Let us find the pressure at which CuAgSn (I4mm) reaches a lattice parameter a of 3.50 Å, to within 0.01 Å. We try settings one at a time, calculating each with GPAW at the r2SCAN level. Keep in mind that results can be obtained for 0, 4, 8 and 16 GPa only, so those are the settings we can check.

The first run, at 0 GPa, gives 3.57 Å.

So far the result is too high. Here it helps that pressure usually shortens the lattice parameters. Following that, we move to 4 GPa, which gives 3.51 Å.

That is close enough to the target of 3.50 Å, and we can stop.